Among 9 crystals of space group R3m, the search is for a crystal with a band gap of 0.5 eV, allowing 0.1 eV. Each candidate's band gap is computed in turn with vdW-DF-cx in SIESTA 5.4.2. Relaxation of the crystal structures preceded these calculations and was carried out with PBEsol. Each candidate's mean atomic mass is known from the outset and appears in the table below.

| candidate | mean atomic mass (u) |
|---|---|
| Y2Ni2BiSb | 104.32 |
| CaSbCN | 46.96 |
| Y2Pt2BiSb | 149.79 |
| ZrVWC2 | 70.01 |
| CaPCN | 24.27 |
| CaAsCN | 35.25 |
| SiC | 20.05 |
| Li2Mn3FeO8 | 25.90 |
| HfTiC | 79.46 |

Previous results for crystals of space group R3m reveal that the mean atomic mass and the band gap tend to move in opposite directions, those with a higher mean atomic mass mostly having a smaller band gap. This helps to narrow the search.

Calculated first, ZrVWC2 has a band gap of 0.0 eV.

The last result lies below the target, which points to a crystal with a lower mean atomic mass. CaAsCN, at 35.25 u, produces 1.2 eV.

A linear estimate from the last two results gives a mean atomic mass of about 55.53 u. CaSbCN is nearest among those left. Its mean atomic mass is 46.96 u, and it gives 0.3 eV.

No crystal emerged from this search. According to the results and the rule that steered it, the crystal in question ought to have a mean atomic mass of between 35.25 u and 46.96 u, but none of the candidates still untried lies there. The nearest value, 0.3 eV, belonged to CaSbCN.